### The biaxial strain in the (11-20) plane at which LuAl3O6 (R3) reaches the minimum direct gap I was after

At which biaxial strain in the (11-20) plane does the minimum direct gap of LuAl3O6 (R3) come to 4.70 eV, within 0.01 eV? I tried to answer this with PBEsol calculations in VASP. I used crystal structures that had already been relaxed with PBE. The settings available to me were limited to 0, +0.75, +1.5 and +2.25 %.

I began with +0.75 %, which gives 4.76 eV. The value is above the target. With only one point I cannot yet tell the direction, so my second run is at +2.25 %, giving 4.59 eV. By a straight line through the last two points, the target should lie around +1.28 %. At +1.5 %, the nearest setting, the result is 4.70 eV. This falls within the tolerance, and I stopped there.